To find the pressure at which Cd3Br4F2 (I4/mmm) has a minimum direct gap of 2.98 eV (within 0.02 eV), calculations were run with HSE06@PBE using GPAW. All crystal structures in this set come from an earlier relaxation with PBE. The settings covered by the runs are 0, 1.5, 3 and 4.5 GPa. No other settings can be checked with this data.

A first run is made at 0 GPa. It gives 2.78 eV. The search started at one end of the available settings. That first value is too low, so the remaining candidates all lie on one side, and 3 GPa comes next. Its result is 3.11 eV. Following a straight line through the two most recent runs, the target would be met at roughly 1.8 GPa. At 1.5 GPa, the nearest setting, the result is 2.97 eV. This meets the target of 2.98 eV within the tolerance. The search took three runs in total.

The table below lists all of the runs described above, in the order in which they were made.

```
pressure (GPa),minimum direct gap (eV)
0,2.78
3,3.11
1.5,2.97
```